We want to find the strain along [110] under uniaxial stress at which WB (I4_1/amd) has a volume per atom of 10.220 Å³, give or take 0.008 Å³. To get there, we run PBEsol in VASP. The runs are limited to -3, -2, -1 and 0 %, with nothing in between.

Our first run is at 0 %, and it comes out at 10.279 Å³.

We know that stretching a crystal usually gives it more volume. With the current value too high, the sensible next step is -1 %, and that gives 10.223 Å³.

This is close enough to 10.220 Å³, within the tolerance, so the search is done after two runs.